Among 9 crystals of three elements, I looked for one with a degree of spin polarisation near the Fermi level of 28.10 % (within 3.00 %), calculating the candidates one after another with SCAN in VASP 6.6.1. The geometries used here come from an earlier relaxation with PBEsol.

Below are the candidates together with their mean atomic mass, which is known already.

\begin{tabular}{lrr}
\hline
candidate & structure & mean atomic mass (u) \\
\hline
NbVO4 & Cmmm & 35 \\
NbRuO4 & Cmmm & 43 \\
TaCrC2 & R-3m & 64 \\
SrRuO3 & cubic perovskite & 47 \\
Fe3NiN & Pm-3m & 48 \\
CoRhRu & P3m1 & 88 \\
Mn2FeCo & P4/mmm & 56 \\
Cs2CrCl4 & I4/mmm & 66 \\
Fe4TeSe3 & Pmm2 & 73 \\
\hline
\end{tabular}

For crystals of three elements, earlier results show that the degree of spin polarisation near the Fermi level is mostly lower where the mean atomic mass is higher, so the search follows that trend.

First up is Mn2FeCo, with a result of 69.57 %. Being too high, this calls for a candidate with a mean atomic mass that is higher. CoRhRu, at 88 u, gives 11.24 %. A straight line through the last two results puts the target at a mean atomic mass of about 79 u. Of the remaining candidates, Fe4TeSe3 comes closest at 73 u, and it gives 28.43 %. That matches the target of 28.10 %, and the search ends after three runs.